## Density of states near the Fermi level across crystals that contain platinum: search for a target value

Among 15 crystals that contain platinum, we look for a density of states near the Fermi level of 0.66 states/eV per atom, to within 0.04 states/eV per atom, running LDA in SIESTA for one candidate after another. Each candidate's mean atomic mass is known in advance and listed below.

| candidate | structure | mean atomic mass (u) |
|---|---|---|
| PtSb2 | P-3m1 | 146.20 |
| Mn2FePt3 | Cmmm | 125.16 |
| PdPtTe2Se2 | P2/m | 119.11 |
| Cu3Pt | R-3m | 96.43 |
| Ni3PtSi3Ge | Pm | 66.01 |
| PtRu | R-3m | 148.07 |
| TaPt2Te2Se4 | C2/m | 126.91 |
| Ni3PtSi4 | Pm | 60.44 |
| Al4CuPt | P4/mmm | 61.09 |
| AlCuPt2 | P4/mmm | 120.17 |
| PtPb | NiAs type | 201.14 |
| TaPt5 | C2/m | 192.73 |
| Ga2Pt | P4/mmm | 111.51 |
| Ni3PtSi2Ge2 | Pm | 71.57 |
| Ni2PtRuSi4 | Pm | 65.73 |

Among crystals that contain platinum, earlier results show that a higher mean atomic mass mostly goes with a higher density of states near the Fermi level, and the choice follows this. For Ni3PtSi3Ge, the first candidate, the density of states near the Fermi level is 0.30 states/eV per atom. Since the result falls short of the target, Ga2Pt follows, with a higher mean atomic mass of 111.51 u, and yields 0.50 states/eV per atom. Drawing a straight line through the last two points suggests a mean atomic mass of roughly 147.91 u, so PtRu (148.07 u) is next. It gives 1.36 states/eV per atom. Linear estimate: a mean atomic mass near 118.31 u. The closest remaining candidate is PdPtTe2Se2 at 119.11 u, which yields 0.42 states/eV per atom. From the last two results, a straight line points to a mean atomic mass near 126.50 u. Running TaPt2Te2Se4, at 126.91 u, gives 0.64 states/eV per atom. This is the crystal that was looked for. It meets 0.66 states/eV per atom, and the search needed five runs.